## Which strain along [100] under uniaxial stress gives Li4PbSe2I2 (P4/mmm) the wanted minimum direct gap

To find the strain along [100] under uniaxial stress at which the minimum direct gap of Li4PbSe2I2 (P4/mmm) is 0.65 eV, within 0.01 eV, I ran a series of calculations with WC in ABINIT 10.8.3. The crystal structures themselves had been relaxed beforehand with PBE. Bear in mind that the calculations can be set up at 0, +1.2, +2.4 and +3.6 % and at no other settings.

At 0 %, the first calculation came out at 0.78 eV.

Since the starting run sat at the extreme end of the range and its result was already too high, the search could only move the other way. I tried +1.2 % next and got 0.73 eV.

The last two runs, joined by a straight line, point to about +3.1 %. I ran the nearest setting available, +3.6 %, which came out at 0.65 eV.

Since this lies within the tolerance, the search was complete after three runs.